We want to know at what pressure the Debye temperature of InN (wurtzite) comes to 374.3 K, give or take 0.5 K. To find out, we run PBEsol in Quantum ESPRESSO. The settings we are able to run are 0, 1.5, 3 and 6 GPa, and no others.

The first run, at 1.5 GPa, gives 371.9 K. Since the value is too low and one run gives no direction, we try 6 GPa next, which gives 363.5 K. From the last two runs, a linear estimate puts the target at roughly 0.2 GPa. We run at 0 GPa, as close as we can get, and obtain 374.4 K. That falls within the tolerance, so the search is finished.

The following table gives each run mentioned so far, in the order in which it was made.

| pressure (GPa) | elastic Debye temperature (K) |
|---|---|
| 1.5 | 371.9 |
| 6 | 363.5 |
| 0 | 374.4 |